Calculations with PBE in CP2K 2026.2 were used to establish at which biaxial strain in the (010) plane the volume per atom of ZrHfO4 (P2_1/m) comes to 11.624 Å³, with a tolerance of 0.020 Å³. Of all conceivable settings, runs are possible only at -1.2, 0, +1.2 and +2.4 %.

The first setting tested was 0 %, giving 11.287 Å³.

As the result is too low and stretching a crystal usually gives it more volume, the search was moved accordingly. With +2.4 %, 11.616 Å³ was obtained. The target of 11.624 Å³ is thereby met within the tolerance, and the search was stopped.